**Using biaxial strain in the (001) plane to steer GaIn3N4 (Pm) toward a chosen in-plane stress**

This search concerns GaIn3N4 (Pm): which biaxial strain in the (001) plane gives an in-plane stress of -4.80 GPa, within 0.50 GPa? Each run is a PBE calculation in ABINIT. We can only run the calculations at -2, -1, +1 and +2 %.

The first run, at +1 %, gives 2.23 GPa. The current value is too high. From physics, more stretching needs more tensile stress. That points us to -2 %, and the run gives -4.76 GPa. That is within the tolerance, and the search ends after two runs.